Finding the share of Sb replaced by As that gives AlGa3Sb4 (Amm2) a target mean nearest-neighbour distance

We ask at which share of Sb replaced by As the mean nearest-neighbour distance of AlGa3Sb4 (Amm2) reaches 2.57 Å, within 0.01 Å. We answer this with PBEsol calculations in GPAW. Calculations are available only at 0, 25, 50, 75 and 100 %.

We start at 0 %. This gives 2.65 Å. A value that is too high results from the first, extreme setting. Only the settings on one side stay in play. 50 % follows and gives 2.53 Å. We draw a straight line through the last two results. It reaches the target at about 33 %. At 25 %, the nearest option, we obtain 2.57 Å. This is within the tolerance, so no further run is needed.